**Locating the biaxial strain in the (0001) plane that yields a desired phonon-limited hole mobility at 300 K for AlInP2 (P3m1)**

We determine the biaxial strain in the (0001) plane at which AlInP2 (P3m1) attains a phonon-limited hole mobility at 300 K of 124.45 cm²/(V s) to within 2.00 cm²/(V s), using PBEsol in Quantum ESPRESSO. For the mobility, the bands were fitted to HSE06 in VASP, and the electron–phonon couplings come from a GGA in Quantum ESPRESSO. Calculations are available only at -1.6, -0.8, 0, +0.8 and +1.6 %.

The search begins at 0 %, with a result of 146.42 cm²/(V s). Too high, but a single point leaves the direction open, so a second run follows at +1.6 %. It yields 125.73 cm²/(V s). This lies within the tolerance, and the search ends after two runs.